For Si3N4 (P6_3/m), we look for the strain along [1-100] under uniaxial stress at which the minimum direct gap equals 4.331 eV within 0.004 eV. Each run uses PBEsol+D3(BJ) in VASP. We can run the calculation only at -3, -2, -1 and 0 %.

A first calculation at 0 % returns 4.421 eV.

With the first run at the outermost setting and its value too high, all remaining settings lie on a single side. The calculation therefore continues with -2 %, which yields 4.366 eV.

A straight line through the two latest runs meets the target near -3.3 %. The closest setting on offer is -3 %. It returns 4.334 eV.

With this value inside the tolerance, the search stops. It takes three runs in all.